### Locating a prescribed formation energy among crystals that contain chromium

Question: which of the 12 crystals that contain chromium has a formation energy of 0.3445 eV/atom, within 0.0500 eV/atom? The formation energy is calculated with PET-OMat-S in UPET, one candidate at a time. Mean nearest-neighbour distance of the candidates, from earlier calculations:

```
candidate           mean nearest-neighbour distance (Å)
CrCuAsCl (R3m)                                    2.385
NbCr2Ga (Ama2)                                    2.457
Ti2NbVCr2N6 (P3m1)                                2.086
NbCr2RuN2 (P4mm)                                  2.014
CrNiTe2 (R3m)                                     2.533
MnCrB8 (P2/m)                                     1.792
Nb4CrN5 (C2/m)                                    2.129
Ti2Nb3CrN6 (P3m1)                                 2.139
Cr2MoSn6 (C222)                                   2.916
TiNbCrN3 (P3m1)                                   2.101
MnCr3GaSn (P4mm)                                  2.502
LaLuCrGa6 (F-43m)                                 2.630
```

Earlier results for crystals that contain chromium show that those with a larger mean nearest-neighbour distance mostly have a higher formation energy. This guides the choice among the candidates.

First candidate: MnCrB8, with a formation energy of -0.2811 eV/atom.

Too low. Next candidate, larger in mean nearest-neighbour distance: Ti2Nb3CrN6 (2.139 Å), with -1.1307 eV/atom.

The result for Ti2Nb3CrN6 moved away from the target, against the rule of thumb. So mean nearest-neighbour distance is not all that counts. The search continues. Since the last result is too low, the next candidate has a larger mean nearest-neighbour distance: Cr2MoSn6, at 2.916 Å, giving 0.3233 eV/atom.

This crystal is the one sought, and the search ends.